For Ba2SrSi6N2O12 (P3), find the pressure that gives a band gap of 5.539 eV, to within 0.020 eV. You compute each setting with r2SCAN in VASP 6.6.1. For this task, you pick your runs from 0, 3, 6 and 12 GPa and from nothing else.

The search begins at 12 GPa, which gives 5.672 eV. The first value is too high, and the setting behind it already lies at the edge of the range. The remaining candidates all lie on one side, and 6 GPa comes next. It yields 5.530 eV.

The value is within the tolerance, and the search ends after two runs. Between the runs, the value would hit exactly 5.539 eV near 6.38 GPa.